Among 13 crystals of three elements, the one with a transverse speed of sound of 2.3 km/s is to be found, to within 0.1 km/s. The candidates are calculated one at a time in UPET with PET-MAD-S 1.6. The following table lists the mean atomic mass of each candidate, which is already known.

```
candidate  structure  mean atomic mass (u)
Al3AsP2         P3m1                 36.30
TlPt5Pb       P4/mmm                198.14
Y5InN6          P2/m                 53.62
Al7As5P2         R3m                 44.67
AlAuN2           R3m                 62.99
AlGa4Sb5        Imm2                 91.47
Al3CuRu2      P4/mmm                 57.77
Zr3Si3N8        R-3m                 33.57
YGaN2           R-3m                 46.66
Ca3AsF3        Pm-3m                 36.02
HfTiC2          Pmmn                 62.59
HfSnC2         P-4m2                 80.31
NaMgP         P4/nmm                 26.09
```

For crystals of three elements, the mean atomic mass and the transverse speed of sound have mostly moved in opposite directions in earlier results: a higher mean atomic mass went with a lower transverse speed of sound. The next candidate is chosen on this basis.

The calculation is first made for Zr3Si3N8, giving 4.8 km/s. A higher mean atomic mass should bring the value down, so TlPt5Pb is chosen, with 198.14 u. Its result is 1.4 km/s. The result lies below the target. For this reason AlGa4Sb5 is taken next, as its mean atomic mass is lower (91.47 u). A value of 2.3 km/s is obtained. This result lies within the tolerance, and the search among the crystals is stopped here after three runs.